## Searching crystals that contain silver for a given maximum zone-centre phonon frequency without LO shift

Out of 9 crystals that contain silver, we want the one with a maximum zone-centre phonon frequency without LO shift of 243.88 cm⁻¹, within 9.00 cm⁻¹. Candidates are calculated in turn with PBEsol, using VASP 6.6.1. Earlier calculations provide the mean nearest-neighbour distance for every candidate, listed in the following table.

| candidate | mean nearest-neighbour distance (Å) |
|---|---|
| AgF (CsCl type) | 2.56 |
| Al5NiAg2 (Pmm2) | 2.58 |
| CuAgPdSb (P3m1) | 2.67 |
| AgAuSn (I4/mmm) | 2.77 |
| CdAg (Fd-3m) | 2.87 |
| InAgO2 (R-3m) | 2.09 |
| ZnAg2Ge (F-43m) | 2.79 |
| CuAg2Sn (P3m1) | 2.72 |
| AgGaS2 (R3m) | 2.42 |

In earlier results for crystals that contain silver, the maximum zone-centre phonon frequency without LO shift was mostly lower where the mean nearest-neighbour distance was larger. This tells us which candidate to try next.

First up is InAgO2, which gives 600.65 cm⁻¹.

Too high, which points to a larger mean nearest-neighbour distance. CuAgPdSb, at 2.67 Å, gives 201.57 cm⁻¹.

From the last two results, a straight line gives a mean nearest-neighbour distance of about 2.61 Å. Closest among the rest is Al5NiAg2 at 2.58 Å, which gives 339.61 cm⁻¹.

After three runs, the picture is this: the rule points to a mean nearest-neighbour distance somewhere from 2.58 Å to 2.67 Å, and we have no untried candidate inside that range. The nearest result came from CuAgPdSb, with 201.57 cm⁻¹.